## Selecting from crystals that contain magnesium by elastic constant C44

The question here is which of 17 crystals that contain magnesium has an elastic constant C44 of 66.2 GPa, within 3.0 GPa. The elastic constant C44 was calculated with MACE-MPA-0 in MACE 0.3.16, for one candidate at a time. The following table lists the formation energy of each candidate, taken from earlier calculations.

```
candidate           formation energy (eV/atom)
La2MgPb (P6_3/mmc)                     -0.1658
MgZnHgO3 (P3m1)                        -1.5010
MgGePN (P3m1)                          -0.4557
Mg2Ga3InO8 (R-3m)                      -2.1991
LuMg2 (P6_3/mmc)                        0.0293
MgZnIn4O8 (F-43m)                      -1.8461
MgZnCd4O6 (P3m1)                       -1.4457
Mg3Zn4O7 (R3m)                         -2.0736
Mg2Zn3CdSe6 (P3m1)                     -0.8735
Mg4Zn3O7 (R-3m)                        -2.2346
MgZnCd2Se4 (I-4)                       -0.8066
MgSc4CdO8 (F-43m)                      -3.1916
Mg2BiBr (R-3m)                         -0.5794
Lu2MgHfO6 (R3)                         -3.5785
Li2LuMg (Heusler)                       0.0725
Mg3Te2S (P-3m1)                        -0.9617
Mg4CdTeS4 (R3m)                        -1.1245
```

The choice is guided by earlier results for crystals that contain magnesium: those with a higher formation energy mostly have a lower elastic constant C44.

1. The first candidate is Mg3Te2S, whose elastic constant C44 comes out as 29.4 GPa.
2. Too low a value calls for a lower formation energy. The next candidate is Mg4Zn3O7, at -2.2346 eV/atom, and it gives 64.0 GPa.

That matches the target of 66.2 GPa, so this is the crystal sought, found after two runs.